We calculate the ionisation energy of 10 single layers one by one with SCAN in GPAW 26.7.0 until one reaches 6.08 eV within 0.05 eV.

The candidates and their band gaps, known from earlier calculations, appear in the table.

| candidate | band gap (eV) |
|---|---|
| ZnAl2Se4 | 1.589 |
| GaS | 2.852 |
| InCuSe2 | 1.392 |
| GaSe | 2.443 |
| GaTe | 1.744 |
| PtS2 | 2.186 |
| InTe | 1.869 |
| HfSe2 | 0.972 |
| ZnAl2S4 | 1.979 |
| AlS | 2.442 |

For single layers, earlier results show that the ionisation energy mostly rises with the band gap, with a larger band gap giving a higher ionisation energy. This steers the search.

1. The search begins with ZnAl2Se4. Its ionisation energy is 4.93 eV.
2. We are below the target and move to a larger band gap: GaS, at 2.852 eV, yields 6.47 eV.
3. By linear estimate from the last two results, the target lies near a band gap of 2.532 eV. The closest remaining candidate, GaSe at 2.443 eV, gives 6.05 eV.

This crystal is the one the search looks for, so it ends here.